MgCdTeS (P3m1): the biaxial strain in the (0001) plane is sought at which the maximum zone-centre phonon frequency without LO shift equals 355.36 cm⁻¹ within 0.90 cm⁻¹. Runs use PBEsol in GPAW 26.7.0. The available settings are limited to -3.6, -2.4, -1.2 and 0 %.

The search begins at 0 %, with a result of 344.93 cm⁻¹.

The first run used the setting at one end of the range, and its value came out too low. That leaves only the settings on one side, so -1.2 % is tried next. It gives 348.69 cm⁻¹.

The last two runs, joined by a straight line, put the target near -3.3 %. The run at -3.6 %, the closest setting available, gives 357.39 cm⁻¹.

The results at -3.6 % and -1.2 % enclose the target, so -2.4 %, which lies between them, is tried next. Result: 352.87 cm⁻¹.

No setting meets the tolerance. The target 355.36 cm⁻¹ lies between the results of the neighbouring settings -3.6 % and -2.4 %, but neither is close enough. The closest is -3.6 %, at 357.39 cm⁻¹. Linear interpolation between the two reaches the target at about -3.1 %.